Finding the biaxial strain in the (001) plane at which Fe2Co (Fmmm) has a desired mean nearest-neighbour distance

Using SIESTA with PBE, we searched for the biaxial strain in the (001) plane that brought the mean nearest-neighbour distance of Fe2Co (Fmmm) to 2.402 Å, within a tolerance of 0.003 Å. Only the settings -3, -2, -1 and 0 % were available for the calculations.

The search began at -2 %, which gave 2.429 Å.

It is known that stretching a crystal usually moves its atoms apart. As the current value was too high, -3 % was tried next and yielded 2.404 Å.

This value fell within the tolerance, so the search was concluded after two runs.